## Tuning the volume per atom of CdZnS2 (P3m1) by biaxial strain in the (10-10) plane

This workflow looks for the biaxial strain in the (10-10) plane that brings the volume per atom of CdZnS2 (P3m1) to 23.43 Å³, allowing a deviation of 0.06 Å³, and answers the question with PET-OMat-S calculations in UPET 0.3.1. The available settings are -2.4, -1.2, 0, +1.2 and +2.4 %, and runs at any other setting are not possible.

Starting at 0 %, the workflow obtains 23.10 Å³. The latest result is too low. The next setting is taken from the side indicated by the fact that stretching a crystal usually gives it more volume, so the search proceeds to +1.2 %, where the value is 23.40 Å³. The value is close enough to the target, and the workflow ends the search at this point.